One at a time, candidates from 10 crystals that contain germanium are calculated with AM05 in Quantum ESPRESSO, until one shows a band gap of 1.20 eV within 0.05 eV. Before these calculations, the structures were relaxed with a different method, PBE.

The mean atomic mass of each candidate is already known and is listed below:

```
candidate           mean atomic mass (u)
Sr6SiGeO2 (Imm2)                      66
Ta5Ge3 (I4/mcm)                      140
Si5Ge6Sn (Cm)                         58
Sr6SiGeO2 (Pmma)                      66
Si3Ge3Sn2C2 (P3m1)                    56
GeSnO3 (Amm2)                         48
Si2GeSn3N8 (Pm)                       43
Mg2TiGeO6 (R3)                        27
Ge3Sn3N8 (P-6)                        49
Si2Ge (P3m1)                          43
```

For crystals that contain germanium, earlier results suggest that the band gap is mostly smaller where the mean atomic mass is higher. The choice of candidates follows this trend.

First, Mg2TiGeO6 is calculated. Its band gap is 3.17 eV. Since the value is too high, the search turns to a higher mean atomic mass, choosing Sr6SiGeO2 (Imm2) (66 u). It gives 0.18 eV. On a straight line through the two latest results, the target corresponds to a mean atomic mass near 53 u. Next is Si3Ge3Sn2C2, the closest of those left at 56 u. It gives 0.00 eV. The result for Si3Ge3Sn2C2 moved away from the target, against the rule of thumb, so the mean atomic mass is not all that counts. The search continues. To bring the value up, a crystal with a lower mean atomic mass is chosen: Si2GeSn3N8, at 43 u. It gives 1.21 eV. Since the value is within the tolerance, this crystal is the answer, and no further crystals need to be checked.